Finding the strain along [100] under uniaxial stress at which HfTi3Si2Ge2 (Pm) has a desired transverse strain

The aim was to find the strain along [100] under uniaxial stress at which HfTi3Si2Ge2 (Pm) attained a transverse strain of 0.504 % within 0.050 %. Calculations were performed with PBEsol in GPAW. Only the settings -2, -1, +1 and +2 % were available for the calculations.

The first run, at -1 %, gave 0.254 %. Because a crystal that is stretched in one direction usually shrinks across it and the last result was too low, the search proceeded to -2 %. This run gave 0.521 %. This met the target of 0.504 % within the tolerance, completing the search after two runs. Exactly 0.504 % would be reached at about -1.94 %, as estimated by interpolation between the runs.